This section follows a search for the pressure that brings the mean nearest-neighbour distance of InAg3 (Cu3Au type) to 2.8636 Å, with a tolerance of 0.0060 Å, based on PBEsol runs in SIESTA 5.4.2. Runs are available at 0, 5, 10, 15 and 20 GPa and at no other settings, which means the setting in question can only be one of these.

The first run, at 0 GPa, gives 2.9387 Å. It is known that pressure usually brings the atoms closer together. With the current value too high, this pointed the search toward 5 GPa, and the run there gave 2.8964 Å. A linear estimate from the last two results places the target near 8.9 GPa. The closest setting available is 10 GPa, where the value is 2.8638 Å. This satisfies the tolerance, and the search is complete.

Each run mentioned above appears in the table that follows, listed in the sequence in which it was made.

```
pressure (GPa)  mean nearest-neighbour distance (Å)
0                                            2.9387
5                                            2.8964
10                                           2.8638
```